At which pressure does the minimum direct gap of Mg3Zn2O5 (R-3m) come to 2.54 eV, within a tolerance of 0.01 eV? This is established through calculations with PBE using Quantum ESPRESSO. Results can be obtained at 0, 2, 4 and 8 GPa, and at no other settings.

The starting point is 0 GPa, which gives 2.28 eV. Because the initial run employed an extreme setting and its result fell short of the target, the search can continue in one direction only. The setting 4 GPa is taken next and yields 2.41 eV. Drawing a straight line through the two most recent runs gives an estimate of about 8.0 GPa. Of the available settings, 8 GPa lies nearest, and the run there gives 2.53 eV. The value falls within the accepted tolerance, which brings the search to an end after three runs.